Which biaxial strain in the (001) plane brings the volume per atom of In2BP3 (I-4m2) to 19.2 Å³, within 0.1 Å³? Calculations with PET-OMAD-S, done in UPET, settle this. The available settings are -3.6, -2.4, -1.2 and 0 %. No other setting can be run.

Run 1 is at 0 %. It gives 20.0 Å³. The value is too high. We know that stretching a crystal usually gives it more volume. So we move to -2.4 %. The result is 19.5 Å³. The last two runs define a straight line. It meets the target near -3.8 %. The closest setting is -3.6 %, which gives 19.2 Å³. The result is close enough to the target. No further run is needed.